We searched 13 crystals of space group C2 that contain tin for one with a minimum direct gap of 1.21 eV, within 0.10 eV, calculating the minimum direct gap of each candidate in turn with PBE in CP2K. The mean nearest-neighbour distance of each candidate was already known from earlier calculations and is listed below.

```
candidate	mean nearest-neighbour distance (Å)
Zn2Sn2AsP3	2.46
SiGe2SnO8	1.73
Si4GeSnO12	1.66
Si5Ge6Sn	2.45
HfSiSn2O8	1.82
Ge3Sn3N8	1.92
Si11Sn	2.38
SiSn2PbO8	1.92
MgSi2SnO7	1.72
ZrSnO4	1.96
Si2GeSnO8	1.68
Sn2CO6	1.66
SiGeSn2O8	1.75
```

For crystals of space group C2 that contain tin, earlier results had shown that the mean nearest-neighbour distance and the minimum direct gap mostly moved in opposite directions, with a larger mean nearest-neighbour distance giving a smaller minimum direct gap. We relied on this when choosing. First, Si5Ge6Sn was calculated, giving a minimum direct gap of 0.60 eV. The result was below the target, and we moved to a smaller mean nearest-neighbour distance with Si11Sn (2.38 Å), which gave 0.70 eV. A linear estimate based on the last two results gave a mean nearest-neighbour distance of about 2.02 Å. ZrSnO4, with 1.96 Å, came nearest of the candidates left and gave 2.63 eV. No crystal was found. The guiding rule, together with the values obtained so far, narrowed the expected mean nearest-neighbour distance to the range from 1.96 Å to 2.38 Å, yet no candidate left untried lay within it. The nearest value came from Si11Sn, which gave 0.70 eV.